The target is an elastic constant C13 of 132.28 GPa, with a tolerance of 7.00 GPa, and the candidates are 14 crystals of space group P3m1. Their elastic constant C13 is calculated individually with HSE06 in the unnamed code.

For each candidate, the table below gives the mean nearest-neighbour distance obtained in previous calculations.

| candidate | mean nearest-neighbour distance (Å) |
|---|---|
| AgGaS2 | 2.4459 |
| WMoN2 | 1.9681 |
| HfMoSi2C4 | 1.9449 |
| Rb2KTa3O9 | 2.1072 |
| Rb2KTa2NbO9 | 2.0794 |
| ZrCdN2 | 2.1867 |
| NbVN2 | 1.8759 |
| ZrZnN2 | 2.0396 |
| MgTiN2 | 2.0162 |
| MgHfN2 | 2.0743 |
| Al2GaSbAs2 | 2.4928 |
| NbGaN2 | 1.9819 |
| MgZrN2 | 2.0815 |
| HfTa2SiC4 | 2.0103 |

The selection relies on a trend found earlier for crystals of space group P3m1: a larger mean nearest-neighbour distance mostly accompanies a lower elastic constant C13.

The search begins with MgHfN2. Its elastic constant C13 is 74.69 GPa. This is too low, so a crystal with a smaller mean nearest-neighbour distance is taken next: HfMoSi2C4, with a mean nearest-neighbour distance of 1.9449 Å. It gives 131.14 GPa. The crystal sought has thereby been found, after two runs in total.